We look among 8 crystals of space group Amm2 for one whose density equals 5.8 g/cm³ to within 0.2 g/cm³. Each candidate in turn receives a PBEsol calculation in VASP 6.6.1. Each candidate comes with a known mean atomic mass, listed here.

\begin{tabular}{lr}
\hline
candidate & mean atomic mass (u) \\
\hline
Zn3HgTe4 & 113.39 \\
Zr3V2MoSi3 & 61.75 \\
Zr2VW3Si3 & 96.57 \\
TaNb4C5 & 61.26 \\
CrW2CO2 & 77.28 \\
NbWSi4 & 64.85 \\
Sc3BiS2O4 & 47.20 \\
Cu5PS4Cl2 & 45.65 \\
\hline
\end{tabular}

Earlier results for crystals of space group Amm2 show that those with a higher mean atomic mass mostly have a higher density. This guides the choice of candidates. For Zr2VW3Si3, our first candidate, the calculation yields 10.3 g/cm³. We are above the target and move to TaNb4C5, whose mean atomic mass of 61.26 u is lower. This gives 9.0 g/cm³. The value lies above the target. We therefore choose Cu5PS4Cl2, with a lower mean atomic mass of 45.65 u, and obtain 4.6 g/cm³. A linear estimate from the last two results places the target near a mean atomic mass of 49.91 u. We take Sc3BiS2O4, the closest of those left at 47.20 u, and obtain 5.3 g/cm³. After four runs, the search ends without a match. The results so far, together with the rule that guides the search, place the wanted crystal at a mean atomic mass between 47.20 u and 61.26 u, but none of the untried candidates falls in that range. The closest result belongs to Sc3BiS2O4, at 5.3 g/cm³.